Target: a quasiparticle mass enhancement of 1.060, within 0.006, among 8 crystals with the fluorite structure. Candidates are computed in turn with PBEsol+DMFT in w2dynamics. The geometries used here were relaxed with r2SCAN beforehand. DMFT describes the paramagnet at 600 K. Each candidate's maximum instantaneous d-shell moment, taken from earlier calculations:

| candidate | max. instantaneous moment of a d shell (μB) |
|---|---|
| PdSn2 | 0.710 |
| AuPd2 | 0.692 |
| NiSi2 | 0.971 |
| CoGe2 | 1.332 |
| CoSi2 | 1.273 |
| RhSn2 | 1.108 |
| FeSi2 | 1.602 |
| NiGe2 | 0.985 |

Earlier results for crystals with the fluorite structure show that a larger maximum instantaneous d-shell moment mostly goes with a larger quasiparticle mass enhancement, which guides the choice.

Starting with CoGe2, the calculated quasiparticle mass enhancement is 1.183. The result is too high. Next comes NiSi2, whose maximum instantaneous d-shell moment is smaller (0.971 μB). It gives 1.062. That matches the target of 1.060, so this is the crystal sought, found after two runs.